The task was to find the biaxial strain in the (10-10) plane that brought the mean nearest-neighbour distance of CdSe (wurtzite) to 2.6170 Å, within 0.0010 Å. Calculations were done with PBEsol in the unnamed code. The available runs covered -2, -1, 0, +1 and +2 % and no other settings.

Starting at 0 %, we obtained 2.6326 Å. The value was too high. Since stretching a crystal usually moves its atoms apart, the next run used -1 %, which gave 2.6245 Å. Following a straight line through the previous two runs to about -1.9 %, we ran at the nearest setting, -2 %, and obtained 2.6173 Å. This met the target of 2.6170 Å within the tolerance after three runs in total.